# Finding the pressure at which BaPd2P2 (P4/mmm) has a desired lattice parameter a

Calculations with PBE in Quantum ESPRESSO 7.5 were used to locate the pressure at which the lattice parameter a of BaPd2P2 (P4/mmm) came to 4.299 Å, within 0.002 Å. Only the settings 0, 0.5, 1 and 2 GPa were available for the calculations.

At 0 GPa, the initial run resulted in 4.308 Å. It is known that pressure usually shortens the lattice parameters. As the current value was too high, 0.5 GPa was tried next and yielded 4.299 Å. This value fell within the tolerance, so the search was concluded after two runs.